The question was which of 12 crystals of space group P-3m1 comes to a volume per atom of 25.7 Å³, within 0.6 Å³. I calculated the volume per atom one candidate at a time with PBE in VASP 6.6.1. The mean atomic mass was known beforehand for all candidates, and I have listed it in the table below.

| candidate | mean atomic mass (u) |
|---|---|
| ZrGa2Se2 | 77.72 |
| SnBi5O2 | 149.45 |
| Zr3S2 | 67.56 |
| Ta2SiN2 | 83.60 |
| Ca2Ge2N | 47.88 |
| Nd2ScCl2 | 80.87 |
| Cs2Si3 | 70.02 |
| SiB5 | 13.69 |
| Mg2Zn3O | 43.46 |
| Ge2Sb3 | 102.11 |
| RuSi6 | 38.51 |
| Y2Si3O | 46.34 |

Earlier results for crystals of space group P-3m1 show that those with a higher mean atomic mass mostly have a larger volume per atom, and I used this to guide the choice.

I started with RuSi6, whose volume per atom came out at 19.4 Å³.

Since the result was below the target, I moved to Zr3S2, with a higher mean atomic mass of 67.56 u, and got 19.0 Å³.

Against expectation, the value for Zr3S2 drifted away from the target, a sign that the mean atomic mass is not all that matters. I went on searching. Being too low, the result pointed to a crystal with a higher mean atomic mass. That was Ta2SiN2, at 83.60 u, with a result of 13.6 Å³.

The rule of thumb failed for Ta2SiN2, whose result lay further from the target, so the mean atomic mass alone does not settle it. The search continued from that point. To bring the value up, the next candidate needed a higher mean atomic mass, so I took SnBi5O2 (149.45 u), which gave 25.9 Å³.

That makes this crystal the one being looked for, and the search stops here.